Solution: a crystal among crystals of space group Cm with a set band gap

Problem: find a crystal among 14 crystals of space group Cm with a band gap of 1.85 eV, within 0.10 eV. Method: calculate the band gap with r2SCAN in VASP, candidate by candidate. The crystal structures were relaxed beforehand with PBEsol.

Each candidate's mean atomic mass is already available, as the table shows.

| candidate | mean atomic mass (u) |
|---|---|
| In4NiAg6Au | 113.5 |
| TiSiSb2O | 67.1 |
| AlGaIn3As5 | 81.6 |
| HfTiN2O | 54.1 |
| Y3AlO6 | 39.0 |
| YSc3AlN5 | 32.1 |
| Co2NiRuSi8 | 41.9 |
| AlGa2In3N6 | 49.6 |
| HfSi3Ge2N8 | 37.1 |
| AlIn3SbAsP2 | 78.8 |
| In2CdSnSb4 | 118.5 |
| Bi2Sb2P3Cl3 | 86.1 |
| NbSiSnC | 62.9 |
| Sc2GaBiO6 | 46.5 |

For crystals of space group Cm, earlier results show that mean atomic mass and band gap mostly move in opposite directions: a higher mean atomic mass usually means a smaller band gap. The choice follows from this.

The first candidate is In2CdSnSb4, with a band gap of 0.00 eV. Since the value is too low, we choose AlIn3SbAsP2, whose mean atomic mass is lower, at 78.8 u. Its result is 0.34 eV. This is too low, so the next candidate should have a lower mean atomic mass: Sc2GaBiO6, with 46.5 u. It gives 2.43 eV. From a straight line through the two latest results, we expect the target near a mean atomic mass of 55.5 u. The nearest remaining candidate is HfTiN2O, with 54.1 u, which gives 1.87 eV. This crystal meets the target of 1.85 eV within the tolerance, so it is the one we wanted.